# Matching a wanted minimum direct gap within a set of crystals that contain bismuth

Among 11 crystals that contain bismuth, one with a minimum direct gap of 2.9 eV, within 0.1 eV, is sought. Calculations with PBEsol in the unnamed code are run one candidate at a time. Earlier calculations report the mean nearest-neighbour distance for all candidates. The values are collected in the following table.

| candidate | mean nearest-neighbour distance (Å) |
|---|---|
| NbBiO4 (Pnna) | 1.950 |
| KHf2BiO6 (I-42m) | 2.177 |
| Ba2TaBiO6 (R-3) | 2.164 |
| Ge2Bi2Te5 (Cm) | 2.870 |
| NbBiO4 (P-4m2) | 2.121 |
| Ba8Bi4H2O (I4/mmm) | 2.932 |
| K2BiSbTe4 (C2/m) | 3.185 |
| Sc2TaBiO8 (I-4) | 2.002 |
| AlBiO3 (R3c) | 1.972 |
| HfPbBi2O6 (Pmm2) | 2.128 |
| SrAgBiSe3 (P2_1/m) | 2.832 |

Among crystals that contain bismuth, a larger mean nearest-neighbour distance mostly goes with a smaller minimum direct gap. This follows from earlier results and guides the search.

The first candidate is Sc2TaBiO8. Its minimum direct gap comes out at 1.6 eV. Since the value is too low, we move to a smaller mean nearest-neighbour distance. The candidate is NbBiO4 (Pnna) (1.950 Å), which gives 3.1 eV. Since the value is too high, we move to a larger mean nearest-neighbour distance. The candidate is AlBiO3 (1.972 Å), which gives 2.9 eV. AlBiO3 meets the target with 2.9 eV. This took three runs.